### The mean nearest-neighbour distance of crystals of space group P4/mmm that contain platinum and the choice of a crystal

A mean nearest-neighbour distance of 2.917 Å, within 0.010 Å, is sought among 12 crystals of space group P4/mmm that contain platinum, calculating the candidates one by one with PBE in CP2K 2026.2.

Already known for each candidate is the mean atomic mass, listed as follows.

| candidate | mean atomic mass (u) |
|---|---|
| HgPt | 198 |
| Al5Ni4Pt | 56 |
| Al4Ni3Pt | 60 |
| CuPt | 129 |
| Zr2NiPt | 109 |
| NiPtRu2 | 114 |
| PdPt | 151 |
| NiPt | 127 |
| Al3Cu2Pt | 67 |
| CoPtSi4 | 61 |
| Ta3Pt5W2 | 189 |
| FePt | 125 |

In crystals of space group P4/mmm that contain platinum, as earlier results show, the mean nearest-neighbour distance mostly rises with the mean atomic mass, being larger where the mean atomic mass is higher, and the choice follows this.

1. First, NiPt is calculated, giving 2.604 Å.
2. The result is too low, which points to a higher mean atomic mass. The next candidate is therefore HgPt, with a mean atomic mass of 198 u, and it gives 2.920 Å.

The crystal sought is thus found, its value meeting the target of 2.917 Å within the tolerance.